The question addressed here is at which share of Al replaced by In the lattice parameter a of Sc5Al3N8 (Cmm2) comes to 6.43 Å, allowing a deviation of 0.02 Å. Calculations with PBEsol, run in VASP, are used to answer it. Runs can be carried out at 0, 33.3, 66.7 and 100 % and at no other settings.

At 33.3 %, the starting point, the calculation yields 6.22 Å. This is too low, and a single run does not show which way to move, so a second run is made at 100 %, which gives 6.44 Å.

With this the search was complete, since the result is within the tolerance. If the runs are interpolated, exactly 6.43 Å is expected at about 97.0 %.